# Finding the thickness of a film with (110) faces that gives MgCdSe2 (I-42d) a chosen electron affinity

Our question concerns MgCdSe2 (I-42d): which thickness of a film with (110) faces yields an electron affinity of 4.04 eV within 0.02 eV? We proceed by running PBEsol calculations in GPAW 26.7.0. Calculations are available only at 4.2, 6.4, 8.5 and 10.6 Å, so the answer has to be one of these settings.

The search opens with a run at 4.2 Å, which gives 3.66 eV. 6.4 Å comes next, because the first run sat at an extreme of the range and fell short. It gives 3.82 eV. That was in the right direction but fell short, so the next run is at 10.6 Å, further along, which gives 4.07 eV. Between 6.4 Å and 10.6 Å the result must cross the target. At 8.5 Å, within that interval, we obtain 4.03 eV. Since this is within the tolerance of the target value, the search is complete after four runs.